# Target density for SiO2 (P3_221) and the biaxial strain in the (0001) plane that yields it

Target: a density of 2.61 g/cm³ for SiO2 (P3_221), within 0.01 g/cm³. The biaxial strain in the (0001) plane is varied. Runs use PET-OMAD-S+D3(BJ) in UPET 0.3.1. Runs are available only at -1, 0, +1 and +2 %.

The first run is at 0 %. It gives 2.69 g/cm³.

So far the value is too high. The search moves to +2 % because stretching a crystal usually lowers its density. Result: 2.60 g/cm³.

This is within the tolerance. The search ends.